Using SevenNet with SevenNet-0, we screen 11 films with (100) faces that contain phosphorus one by one for a surface energy of 0.50 J/m² within 0.03 J/m². Each candidate's mean nearest-neighbour distance, taken from earlier calculations, is listed in the table.

```
candidate       crystal structure    film  mean nearest-neighbour distance (Å)
In3As2P(100)                 Imm2   4.3 Å                               2.5895
Al3AsP2(100)                 Imm2   7.8 Å                               2.3535
LiFeP(100)                 P4/nmm   9.2 Å                               2.3222
GaAlP2(100)                 P-4m2   5.8 Å                               2.3426
In5AsP4(100)                 Imm2   8.5 Å                               2.5589
In3SbAsP(100)                Imm2   6.6 Å                               2.6473
WP2(100)                   Cmc2_1   9.5 Å                               2.2886
AlIn2SbP2(100)               I4mm   3.7 Å                               2.4582
NaLaCd4P4(100)               P2/m  21.0 Å                               2.6771
Al5As4P(100)                  I-4   8.9 Å                               2.4254
Al3As2P(100)                I-4m2   5.9 Å                               2.3857
```

Earlier results for films with (100) faces that contain phosphorus show that a larger mean nearest-neighbour distance mostly goes with a lower surface energy, which guides the choice.

For In3SbAsP(100), the first candidate, the surface energy is 0.38 J/m².

The result falls short of the target. Next is In3As2P(100), with a smaller mean nearest-neighbour distance of 2.5895 Å, which yields 0.39 J/m².

Since the value lies below the target, we turn to In5AsP4(100), whose mean nearest-neighbour distance is smaller at 2.5589 Å. It gives 0.49 J/m².

The search stops here: this is the crystal sought.